The aim is to find which of 13 crystals that contain bismuth has a formation energy of -0.331 eV/atom, within 0.070 eV/atom. The formation energy is calculated for one candidate at a time with PBEsol in the unnamed plane-wave code.

The table below lists the volume per atom of each candidate, taken from earlier calculations.

| candidate | volume per atom (Å³) |
|---|---|
| Li2BiPO6 (R3) | 10.273 |
| Sc2BiP (P6_3/mmc) | 21.651 |
| AlFeBi2O6 (P4/mmm) | 10.724 |
| EuIn2Bi2 (P-3m1) | 31.736 |
| CuBiF4 (Cmmm) | 15.218 |
| Al4GaBiAs4 (R3m) | 24.400 |
| TiNiBi2Te6 (R3) | 28.848 |
| Lu2BiN (P4/nmm) | 21.207 |
| AlGa3Bi2As2 (Cm) | 26.920 |
| NaBi2 (cubic Laves) | 33.511 |
| CaCuBi (Pnma) | 23.031 |
| Ca2TaBiO6 (Pmm2) | 16.304 |
| In3BBiAs3 (Amm2) | 23.355 |

Among crystals that contain bismuth, a larger volume per atom has mostly gone together with a higher formation energy in earlier results, and the choice was made accordingly.

Li2BiPO6 is calculated first. Its formation energy is -1.678 eV/atom. The value is under the target. Next is Sc2BiP, whose volume per atom is larger, at 21.651 Å³. The result is -1.148 eV/atom. The result is too low, so a crystal with a larger volume per atom is chosen next: TiNiBi2Te6, with 28.848 Å³. It gives -0.179 eV/atom. A straight line through the last two results puts the target at a volume per atom of about 27.719 Å³. Of the crystals left, AlGa3Bi2As2 comes nearest, at 26.920 Å³, and gives -0.085 eV/atom. The rule of thumb fails for AlGa3Bi2As2, whose result is further from the target. So the volume per atom is not the only relevant quantity. Since the value is too high, the next candidate should have a smaller volume per atom. Al4GaBiAs4 (24.400 Å³) is chosen and gives -0.288 eV/atom. This crystal is therefore the one that was looked for.